Among 12 crystals of four elements, one with an effective hole mass of 2.545 mₑ (within 0.040 mₑ) is sought. Candidates are calculated one after the other with PBEsol in CP2K. All structures were relaxed with PBE before these calculations were carried out. From earlier calculations, minimum direct gap is available for every candidate and is given in the table below.

```json
[
  {"candidate": "KLuTi2O6", "structure": "Amm2", "minimum direct gap (eV)": 2.83},
  {"candidate": "Mg2TiSiO6", "structure": "R3", "minimum direct gap (eV)": 3.40},
  {"candidate": "MgHfTa2O8", "structure": "C2", "minimum direct gap (eV)": 3.87},
  {"candidate": "RbNaAu6S4", "structure": "Cm", "minimum direct gap (eV)": 1.11},
  {"candidate": "LuScTa2O8", "structure": "P2", "minimum direct gap (eV)": 3.99},
  {"candidate": "ScInSi2O7", "structure": "C2", "minimum direct gap (eV)": 3.31},
  {"candidate": "RbLuTi2O6", "structure": "Amm2", "minimum direct gap (eV)": 2.92},
  {"candidate": "Ba4TaGaO8", "structure": "C2/m", "minimum direct gap (eV)": 3.29},
  {"candidate": "ScGaSi2O7", "structure": "C2", "minimum direct gap (eV)": 3.85},
  {"candidate": "Ba2TaBiO6", "structure": "Fm-3m", "minimum direct gap (eV)": 2.61},
  {"candidate": "SiGeSn2O8", "structure": "C2/m", "minimum direct gap (eV)": 0.90},
  {"candidate": "ScAlSi2O7", "structure": "C2", "minimum direct gap (eV)": 4.54}
]
```

Among crystals of four elements, minimum direct gap and effective hole mass mostly rise together according to earlier results. This trend was used to pick the next candidate.

Mg2TiSiO6 was calculated first and gives 1.645 mₑ.

To bring the result up, ScAlSi2O7 was tried, having a larger minimum direct gap of 4.54 eV. It gives 2.517 mₑ.

This crystal meets the tolerance and is the one that was looked for.